### Screening crystals that contain nitrogen by their volume per atom

We search among 9 crystals that contain nitrogen for one whose volume per atom equals 11.737 Å³ to within 0.200 Å³. Each candidate is calculated in turn, using PBE0 in VASP.

For each candidate, the mean atomic mass is known in advance, as shown in the following table.

```
candidate	structure	mean atomic mass (u)
InSiCN	P3m1	42.2
Si3N4	P6_3/m	20.0
InN	wurtzite	64.4
ScN	zinc blende	29.5
Al2InSi3C3N3	P31m	27.6
AlIn2Si3C3N3	P31m	34.9
AlSiCN	P3m1	20.3
ScInN2	P-4m2	46.9
InN	zinc blende	64.4
```

The choice of candidates is guided by what earlier results show for crystals that contain nitrogen, namely that those with a higher mean atomic mass mostly have a larger volume per atom.

The search begins with InN (wurtzite), which yields 15.465 Å³. Since the value lies above the target, we turn to a crystal with a lower mean atomic mass, namely AlIn2Si3C3N3 with 34.9 u, and obtain 11.725 Å³. This crystal is therefore the one the search was looking for.